Picking out one of the crystals that contain bismuth by its longitudinal speed of sound

Using LDA in VASP, we calculate the longitudinal speed of sound of 12 crystals that contain bismuth one at a time until one reaches 3.337 km/s, within 0.100 km/s. The table lists the volume per atom of every candidate, taken from earlier calculations.

\begin{tabular}{lr}
\hline
candidate & volume per atom (Å³) \\
\hline
BiPS4 (I-4) & 22.6 \\
AgBiF4 (R-3m) & 14.5 \\
Cs2NaBiF6 (Fm-3m) & 17.8 \\
NaBiF4 (R-3m) & 14.1 \\
Ba2AgAuBi2 (P-6m2) & 30.7 \\
LiHf2BiO6 (Fm-3m) & 13.1 \\
LiBiF4 (R-3m) & 12.8 \\
Ba6Na2BiSbO12 (R-3) & 16.4 \\
TiBiO3 (cubic perovskite) & 11.8 \\
Al2BiAs (P3m1) & 26.6 \\
SnPbBi2O6 (R3) & 15.1 \\
GaBi (zinc blende) & 30.8 \\
\hline
\end{tabular}

Among crystals that contain bismuth, a larger volume per atom mostly goes with a lower longitudinal speed of sound, according to earlier results. This guides our next pick. For LiHf2BiO6, our first candidate, the longitudinal speed of sound is 6.017 km/s. We need a lower value, so we choose GaBi, with a larger volume per atom of 30.8 Å³. Its result is 3.181 km/s. Joining the last two results with a straight line, we expect the target near a volume per atom of 29.8 Å³. The nearest candidate left is Ba2AgAuBi2, with 30.7 Å³. It yields 3.025 km/s. Against the rule of thumb, Ba2AgAuBi2 leaves us further from the target, which shows the limits of the volume per atom as a guide. Since the value lies below the target, we move to a smaller volume per atom and take BiPS4, at 22.6 Å³. It yields 3.346 km/s. That value matches the target, 3.337 km/s, and the search ends after four runs.